This section determines the pressure at which the density of Sc2AlInN4 (Imma) reaches 5.351 g/cm³, within 0.010 g/cm³. The question is answered by calculations with PBE in SIESTA. Only the settings 0, 3, 6 and 9 GPa are accessible to calculation.

The search begins at 0 GPa, where the result is 5.268 g/cm³.
The result so far is too low. The relation that pressure raises the density determines the side on which the search continues, and the calculation at 6 GPa yields 5.426 g/cm³.
The last two runs, joined by a straight line, indicate the target at roughly 3.2 GPa. The closest setting that can be used is 3 GPa, where the result is 5.349 g/cm³.
The result is therefore close enough to the target of 5.351 g/cm³, and the search ends after three runs.